# Searching crystals of four elements for a given minimum direct gap

The question is which of these 11 crystals of four elements has a minimum direct gap of 3.04 eV, within 0.09 eV. The minimum direct gap is calculated with r2SCAN in VASP 6.6.1, one candidate at a time.

The volume per atom of each candidate is already known from earlier calculations:

| candidate | volume per atom (Å³) |
|---|---|
| HfGeSn2N4 (Cm) | 15.390 |
| Zn2PbTe2Se (Cm) | 30.788 |
| ZrTi2Pb3O9 (Cmmm) | 13.009 |
| Zn2BeHg3S6 (Cm) | 21.731 |
| Ga7SbAs7P (Cm) | 23.209 |
| Al4Ga3InN8 (Cm) | 11.385 |
| MgSiSb2O8 (Amm2) | 12.475 |
| Rb2KScF6 (I4/m) | 18.167 |
| CsLiSO (P3m1) | 25.701 |
| NaMgGaO3 (C2/c) | 11.509 |
| Y3Sc2AlN6 (Cm) | 12.693 |

Among crystals of four elements, a larger volume per atom has mostly gone with a smaller minimum direct gap in earlier results, so the next candidate is chosen accordingly.

For HfGeSn2N4, the first candidate, the result is 1.85 eV.

The last result lies below the target. Going to a smaller volume per atom, the choice is NaMgGaO3 with 11.509 Å³, giving 3.04 eV.

That is within the tolerance, so this crystal is the one being looked for.